**Screening of crystals that contain chlorine for a given band gap**

We ask which of 8 crystals that contain chlorine has a band gap of 4.5 eV, within 0.1 eV. We compute the band gap for one candidate at a time with HSE06@PBE in GPAW. All structures had been relaxed with PBE+D3(BJ) before these calculations.

The mean atomic mass is already known for every candidate, as listed below.

```
candidate,mean atomic mass (u)
CaCdCl4 (P2/m),49.05
Zn2BrCl3 (P3m1),52.84
ZrCl4 (P2/c),46.60
MgCdBr2Cl2 (Cm),61.24
Zn3CdBr2Cl6 (P3m1),56.75
Cd3HgBr3Cl5 (Cm),79.57
LiAlNCl (R3m),20.84
LuYCl6 (C2),59.57
```

Earlier results for crystals that contain chlorine show that a higher mean atomic mass mostly goes with a smaller band gap. This trend guides the choice of candidates.

We compute Zn3CdBr2Cl6 first and obtain 4.3 eV.

The result is too low. We therefore pick a crystal with a lower mean atomic mass: Zn2BrCl3, at 52.84 u. It gives 4.4 eV.

The target, 4.5 eV, is thus met by this crystal. In total the search took two runs.